**The biaxial strain in the (0001) plane that gives Si9SnC2 (P3) a chosen minimum direct gap**

This entry records a search for the biaxial strain in the (0001) plane at which Si9SnC2 (P3) attains a minimum direct gap of 1.172 eV to within 0.007 eV, using PBE in GPAW. Calculations for this entry are available only at -2, -1, 0, +1 and +2 %.

Starting at -1 %, the calculation gives 1.151 eV. Since the result is too low and one run cannot indicate the direction, +1 % is tried next, with the result 1.193 eV.

A straight line through the last two runs reaches the target at about 0.0 %. The nearest available setting is 0 %, which gives 1.175 eV. This result lies within the tolerance, and the search ends.